At which pressure does the density of HfSnS4 (Cmmm) reach 5.04 g/cm³, within 0.01 g/cm³? This section answers the question with PBE calculations in VASP 6.6.1. Calculations are available only at 0, 0.5, 1 and 1.5 GPa.

A first calculation at 0.5 GPa yields 5.07 g/cm³. So far the value is too high. It is known that pressure raises the density. The next run accordingly used 0 GPa and obtained 5.04 g/cm³. This meets the target 5.04 g/cm³ within the tolerance, and no further run is needed.